We searched for the share of Ru replaced by Co that brought the lattice parameter a of NbRu3 (Cu3Au type) to 3.866 Å, to within 0.002 Å, using PET-MAD-S 1.6 calculations in UPET. Only a fixed set of settings was available for the simulations: 0, 4.17, 8.33 and 16.67 %.

The first run, at 16.67 %, gave 3.839 Å. Since the first run, at one end of the settings, had landed too low, the remaining candidates all lay on one side of it. The calculation at 4.17 % followed and returned 3.866 Å. This matched 3.866 Å closely enough, and the search was complete.